Which of these 11 crystals that contain chromium has a maximum zone-centre phonon frequency without LO shift of 229.7 cm⁻¹, within 20.0 cm⁻¹? We calculate the maximum zone-centre phonon frequency without LO shift one candidate at a time with PBEsol in the unnamed code. The table shows the mean nearest-neighbour distance of every candidate, taken from earlier calculations.

| candidate | structure | mean nearest-neighbour distance (Å) |
|---|---|---|
| CrCo2Ge | Heusler | 2.451 |
| HfCrCN | P4/mmm | 2.166 |
| Hf8Cr | I4/mmm | 2.856 |
| CrPb2O5 | C2/m | 1.891 |
| Cr2Te3 | R-3 | 2.683 |
| CrMo3N4 | P-6m2 | 2.096 |
| Cr3Ge2 | P-6m2 | 2.329 |
| CrMoN2 | P-3m1 | 2.052 |
| CrNi3 | P-6m2 | 2.441 |
| TaCr2 | P6_3/mmc | 2.535 |
| Ti2CrN3 | C2/m | 2.060 |

Earlier results for crystals that contain chromium show that those with a larger mean nearest-neighbour distance mostly have a lower maximum zone-centre phonon frequency without LO shift. We use this to choose the next candidate.

The first candidate is TaCr2, and its maximum zone-centre phonon frequency without LO shift comes out as 396.6 cm⁻¹. Above the target, so a larger mean nearest-neighbour distance is next: Cr2Te3 with 2.683 Å. Result: 231.6 cm⁻¹. The search stops with this crystal, since it is the one we were looking for.